**Crystals that contain lutetium screened for a given minimum direct gap**

This search went through 17 crystals that contain lutetium to find one with a minimum direct gap of 6.42 eV, within 0.20 eV, with the minimum direct gap obtained for each candidate in turn from HSE06@PBE calculations in GPAW. The calculations started from crystal structures that had been relaxed with PBE. The mean atomic mass of each candidate was already known and is listed below.

```
candidate  structure  mean atomic mass (u)
LuYSi2O7          C2                  39.3
KLuTeSe         Pmm2                 105.2
LaLuMgO4        I4mm                  57.5
LuYGa2O6      P4/mmm                  49.9
LaLuY2O6          Cm                  58.8
LuTaO4        P2_1/c                  70.0
Lu2Ge2O5       P-3m1                  63.9
LuGa3O6           Cm                  48.0
Rb2LaLuS4       C2/m                  76.6
LaLuNb2O8         C2                  52.3
Lu4PClO4        C2/m                  83.0
La5LuO9         P3m1                  67.6
LuYSe2F2        R-3m                  76.6
Lu2In3N5        Immm                  76.4
Lu2GaInO6      P-6m2                  63.0
Na2LaLuS4       C2/m                  61.0
Lu3NbO7         Cmcm                  66.3
```

Among crystals that contain lutetium, earlier results indicated that the minimum direct gap was mostly smaller where the mean atomic mass was higher. The search was guided by this. The search began with Rb2LaLuS4. Its minimum direct gap was calculated as 3.47 eV. The result was below the target, and we moved to a lower mean atomic mass with LuGa3O6 (48.0 u), which gave 4.07 eV. The value fell short of the target, so the search turned to a crystal with a lower mean atomic mass, LuYSi2O7 at 39.3 u. The result was 6.52 eV. This was the crystal in question, found after three runs.